**Screening of crystals of space group P4_2/mnm for a target elastic constant C13**

Among 15 crystals of space group P4_2/mnm, a crystal with an elastic constant C13 of 97 GPa within 5 GPa is sought. The elastic constant C13 is calculated for one candidate at a time, with PBEsol in VASP 6.6.1.

Earlier calculations give the mean nearest-neighbour distance of every candidate, as listed in the following table.

| candidate | mean nearest-neighbour distance (Å) |
|---|---|
| BaO | 2.5454 |
| HfO2 | 2.0757 |
| VO2 | 1.9068 |
| MgAs2O6 | 1.8669 |
| ZrO2 | 2.0982 |
| BeO | 1.6180 |
| TiO2 | 1.9444 |
| ZnO | 1.9417 |
| CdO | 2.1656 |
| ZnS | 2.2958 |
| GeO2 | 1.8855 |
| SiO2 | 1.7680 |
| ZnSe | 2.4207 |
| MgP2O6 | 1.7384 |
| MgO | 1.9544 |

A trend is known from earlier results for crystals of space group P4_2/mnm: a larger mean nearest-neighbour distance mostly goes with a lower elastic constant C13. It is applied here to guide the choice.

The first candidate is BaO, with a calculated elastic constant C13 of 54 GPa. A smaller mean nearest-neighbour distance is sought because the last value is too low. The candidate ZnS (2.2958 Å) is taken and gives 56 GPa. With the result too low, HfO2 is calculated next, as its mean nearest-neighbour distance of 2.0757 Å is smaller. The value obtained is 158 GPa. A linear estimate from the last two results places the target at a mean nearest-neighbour distance near 2.2073 Å. The closest remaining candidate is CdO, at 2.1656 Å, which yields 97 GPa. This is the crystal that was looked for. The search is concluded after four runs.